Finding the pressure that gives Ba4NbInO8 (C2/m) a chosen lattice parameter c

For Ba4NbInO8 (C2/m), the lattice parameter c depends on the pressure. We look for the setting that gives 8.153 Å, within 0.010 Å, using PBE in Quantum ESPRESSO 7.5. Not every setting can be computed. The runs are limited to 0, 3, 6 and 12 GPa.

We start at 0 GPa. The result is 8.444 Å.

Here the result is too high. Since pressure usually shortens the lattice parameters, we can tell where to look rather than guess. The next run uses 3 GPa, and it yields 8.357 Å.

The last two runs define a straight line. It meets the target at about 10.0 GPa, so we take the nearest setting, 12 GPa. The result is 8.155 Å.

This is within the tolerance of the target, so the search ends after three runs.